Target minimum direct gap: a search among crystals that contain nitrogen

Among 11 crystals that contain nitrogen, we want one whose minimum direct gap is 2.236 eV, within 0.100 eV. The minimum direct gap is calculated for each candidate in turn, with HSE06@PBE in GPAW. The crystal structures had been relaxed beforehand with PBEsol. For reference, the known values of mean atomic mass are:

```
candidate  structure  mean atomic mass (u)
Y4InN5          Immm                 54.05
ZnSiN2          P3m1                 30.37
Al2B3N5           C2                 15.64
Y5AlN6          P31m                 46.30
AlIn2N3           Cm                 49.77
HfSnN2          Ima2                 81.30
YInN2           R-3m                 57.94
CaSnN2          R-3m                 46.70
YAl7N8          P3m1                 24.36
KTeCN           Pbcm                 48.18
NaNO2           Imm2                 17.25
```

Earlier work on crystals that contain nitrogen gives a useful rule of thumb: higher mean atomic mass, mostly smaller minimum direct gap. That is what steers the next pick. First up is KTeCN, with a minimum direct gap of 3.664 eV. The result is above target, so a higher mean atomic mass is called for. HfSnN2 has 81.30 u and comes out at 2.285 eV. So this is the one, and the search ends here.